The question here is at which pressure the density of AlBiO3 (R3c) reaches 8.59 g/cm³, within 0.03 g/cm³. We answer it with PBEsol calculations in VASP. For this question the available settings are 0, 2.5, 5 and 10 GPa. Intermediate values cannot be run.

A first run at 10 GPa yields 9.12 g/cm³.

The result so far is too high, and pressure raises the density. On that basis the search continues with 5 GPa, which returns 8.86 g/cm³.

Following a straight line through the last two runs leads to roughly -0.2 GPa. The closest available setting, 0 GPa, yields 8.58 g/cm³.

This is within the tolerance, so the search ends here.